# Screening of crystals that contain boron for a target value of volume per atom

This search concerns 14 crystals that contain boron, of which one with a volume per atom within 0.400 Å³ of 10.466 Å³ is to be found. Each candidate is evaluated separately in VASP with r2SCAN+D3(BJ).

The mean atomic mass of each candidate is already known and is listed below.

| candidate | mean atomic mass (u) |
|---|---|
| BPO4 (I-4) | 17.6 |
| AlB3As4 (C2/m) | 44.9 |
| InBAsP (R3m) | 57.9 |
| InBN2 (R3) | 38.4 |
| Al2GaBN4 (Amm2) | 23.8 |
| BSb (zinc blende) | 66.3 |
| AlB3P4 (C2/m) | 22.9 |
| GaBN2 (P-6m2) | 27.1 |
| GaB7N8 (Imm2) | 16.1 |
| InBAsN (P-6m2) | 53.6 |
| InBN2 (Pmm2) | 38.4 |
| AlB5N6 (P-62m) | 13.8 |
| GaB3PN3 (Pmm2) | 21.9 |
| LiGeBSe4 (I-4) | 58.0 |

In earlier results for crystals that contain boron, the mean atomic mass and the volume per atom mostly rise together: a higher mean atomic mass goes with a larger volume per atom. This trend is used in selecting the next candidate.

InBAsP was calculated first and yielded 18.082 Å³. To bring the value down, the search moved to a lower mean atomic mass: AlB3P4, with 22.9 u, gave 16.297 Å³. Since the value was above the target, GaB7N8 was tried next, with a lower mean atomic mass of 16.1 u. The result was 9.729 Å³. A linear estimate from the last two points places the target near a mean atomic mass of 16.9 u. The closest remaining candidate is BPO4, at 17.6 u, which yielded 10.317 Å³. The result lies within the tolerance, and the crystal is taken as the one that was looked for.